At which share of Ga replaced by Al does the lattice parameter c of Ga5InAs6 (P3m1) reach 19.968 Å, within 0.002 Å? Calculations with PET-MAD-S 1.6+D3(BJ) in UPET answer this. We can compute the crystal only at 0, 20, 60, 80 and 100 %.

A first calculation at 20 % yields 19.990 Å. Too high. To find the direction, we add a run at 60 % and obtain 19.980 Å.

We continue in the same direction to 100 % and obtain 19.967 Å. The value of 19.967 Å at 100 % meets the target, so we stop here, after three runs. If we interpolate between the runs, the setting for exactly 19.968 Å is about 96.9 %.